Using PBE in VASP, we look for the biaxial strain in the (110) plane at which the minimum direct gap of Zn4CdS5 (I-4m2) equals 1.470 eV to within 0.010 eV. Keep in mind that calculations are available only at 0, +1, +2 and +3 %, so the answer has to be one of these settings.

The first run, at 0 %, gives 1.689 eV. Result of the first run, at an extreme setting: too high. Settings on one side are therefore excluded, and +2 % is run next. It gives 1.540 eV. A linear estimate from the last two points puts the target near +2.9 %. We take the closest setting, +3 %, and obtain 1.470 eV. The target is met within the tolerance, and the search is complete.